Biaxial strain in the (001) plane as a control on the volume per atom of SnSe (rock salt)

Goal: a volume per atom of 28.2 Å³ for SnSe (rock salt), within 0.1 Å³, by choice of biaxial strain in the (001) plane. The runs are done with PBE in GPAW 26.7.0. The choice of settings is limited to -2, -1, 0, +1 and +2 %.

At 0 %, the first calculation yields 27.7 Å³. It is known that stretching a crystal usually gives it more volume. The value so far is too low, so the next run uses +1 %, with a result of 28.2 Å³. This meets the target of 28.2 Å³ within the tolerance, and the search stops.